## A target volume per atom among crystals of space group P6_322

We search 8 crystals of space group P6_322 for a volume per atom of 21.0 Å³. The tolerance is 0.3 Å³. Candidates are calculated one at a time with PBEsol in the unnamed plane-wave code. For each candidate, the mean atomic mass is already known:

```
candidate	mean atomic mass (u)
Zr3S	76
Zr3O	72
Al5W	53
Sn3O	93
Ni3N	48
SiO2	20
Zr3N	72
Si3O	25
```

The trend holds within crystals of space group P6_322. Earlier results link a higher mean atomic mass to a larger volume per atom in most cases. So the mean atomic mass guides the choice. We calculate SiO2 first. Its volume per atom is 15.9 Å³. The last result is too low. So the next candidate has a higher mean atomic mass: Al5W, at 53 u. It gives 15.2 Å³. The rule of thumb does not hold for Al5W. Its result moved away from the target. Clearly, the mean atomic mass is not the only factor. We are below the target. We pick a crystal with a higher mean atomic mass. That is Sn3O, with 93 u, and it gives 21.7 Å³. We are above the target. We pick a crystal with a lower mean atomic mass. That is Zr3S, with 76 u, and it gives 21.1 Å³. This is the crystal we wanted. No further candidates are needed.